### Finding the biaxial strain in the plane normal to [001] that gives Rh (fcc) a wanted pressure

At which biaxial strain in the plane normal to [001] does the pressure of Rh (fcc) reach 8.3 GPa, within 0.3 GPa? This is answered with PBE calculations in the unnamed plane-wave code. Possible runs are restricted to the settings -2.52, -2.33, +0.69 and +1.29 %.

We start at +1.29 % and obtain −3.4 GPa. Current value: too low. Because stretching a crystal lowers the pressure in it, the search moves toward +0.69 %. Result: −1.9 GPa. The linear estimate from the last two runs is about −3.39 %. The nearest setting that can be used is −2.52 %. It gives 8.2 GPa. The result falls within the tolerance. No further runs are needed.